**The volume per atom of B7P3N4 (R3m) as a function of biaxial strain in the (0001) plane**

At which biaxial strain in the (0001) plane does the volume per atom of B7P3N4 (R3m) reach 8.53 Å³, within 0.02 Å³? We answer this with PET-MAD-S 1.6 calculations in UPET 0.3.1. The choice of settings is limited to -1.5, -0.75, 0, +0.75 and +1.5 %.

Starting at 0 % gives 8.31 Å³. So far the result is too low. We know that stretching a crystal usually gives it more volume. This points to +1.5 % as the next setting, which gives 8.53 Å³. The value is close enough to the target, so the search ends after two runs.